This search goes through 16 crystals that contain lead for a mean nearest-neighbour distance of 2.959 Å, within 0.040 Å. r2SCAN calculations in VASP 6.6.1 treat one candidate at a time. The mean atomic mass of each candidate is already known:

| candidate | mean atomic mass (u) |
|---|---|
| Si2SnPbO8 (Pm) | 43 |
| WPb2O5 (C2/m) | 85 |
| Ag2Pb (P6/mmm) | 141 |
| Ge5Pb3 (P3m1) | 123 |
| Ge5Pb3 (C222) | 123 |
| V10Si3Pb3 (P-62m) | 76 |
| Si3Ge2PbC2 (Amm2) | 58 |
| Au3Pb (Fm-3m) | 200 |
| CsPbIF2 (P4/mmm) | 101 |
| Ag2PbPBr (Cmmm) | 107 |
| CsPbBrCl2 (P4/mmm) | 98 |
| Cd4PbTe5 (C2/m) | 129 |
| TiPbSO2 (P4/mmm) | 64 |
| Nb6GaPb (Pm-3) | 104 |
| Cd3Pb9Te6SeS5 (Cm) | 134 |
| Sn2PbTe3 (P-3m1) | 138 |

In earlier results for crystals that contain lead, mean atomic mass and mean nearest-neighbour distance mostly rise together. A candidate with a higher mean atomic mass is therefore expected to have a larger mean nearest-neighbour distance.

The search starts with V10Si3Pb3, which gives 2.459 Å. That is too low, so the next candidate has a higher mean atomic mass: Ge5Pb3 (P3m1), at 123 u. It gives 2.606 Å. Below the target. Ag2Pb has a higher mean atomic mass, 141 u, and gives 2.921 Å. This crystal meets the target of 2.959 Å, and the search ends after three runs.